To find which of 12 selenium vacancies in crystals that contain sulfur has a defect formation energy within 0.090 eV of 2.111 eV, I calculated the candidates in turn with rVV10, using the unnamed code. From earlier calculations, the maximum shift of a host atom of each candidate is already known:

```
candidate    crystal structure                                       defect  max. shift of a host atom (Å)
WMoSe3S                 Pmn2_1   Se vacancy (site 3 of 3), cell of 23 atoms                          0.070
Sn2TeSeS2                   P1   Se vacancy (site 1 of 2), cell of 23 atoms                          0.556
W2Se3S                    P3m1   Se vacancy (site 1 of 3), cell of 23 atoms                          0.106
Hf5Se9S                   P3m1   Se vacancy (site 3 of 9), cell of 44 atoms                          0.349
Zr2Hf3Se7S3               P3m1   Se vacancy (site 2 of 7), cell of 44 atoms                          0.331
Ge7SnSe7S                   Pm   Se vacancy (site 4 of 7), cell of 31 atoms                          0.810
W4Se7S                      Pm   Se vacancy (site 5 of 7), cell of 23 atoms                          0.091
WSnTeSeS2                 P3m1                 Se vacancy, cell of 23 atoms                          0.425
Sb6Te4Se4S                  Cm   Se vacancy (3-fold site), cell of 29 atoms                          0.472
TaWSe2S2                  P3m1  Se vacancy (next to 3 Ta), cell of 23 atoms                          0.412
Ge4TeSeS2                   Pm                 Se vacancy, cell of 31 atoms                          0.740
Zr4Te3Se3S2               P3m1   Se vacancy (site 3 of 3), cell of 47 atoms                          0.746
```

Among selenium vacancies in crystals that contain sulfur, a larger maximum shift of a host atom has mostly gone with a lower defect formation energy in earlier results. I let that steer which candidate to try. I started with the Se vacancy in Sn2TeSeS2, whose defect formation energy came out at 0.875 eV. That was too low. I tried the Se vacancy in Zr2Hf3Se7S3 next, with a maximum shift of a host atom of 0.331 Å, which is smaller, and found 3.027 eV. Following a straight line through the last two results, the target lies at a maximum shift of a host atom of about 0.427 Å. The nearest crystal left is the Se vacancy in WSnTeSeS2 (0.425 Å), and its result was 0.126 eV. Joining the last two results with a straight line, I expected the target at a maximum shift of a host atom of roughly 0.361 Å. So I took the Se vacancy in Hf5Se9S (0.349 Å) and got 3.522 eV. A straight line through the last two results puts the target at a maximum shift of a host atom of about 0.381 Å. Of the crystals left, the Se vacancy in TaWSe2S2 comes nearest (0.412 Å), and it gave 2.165 eV. So this one fits, and I did not need to look further.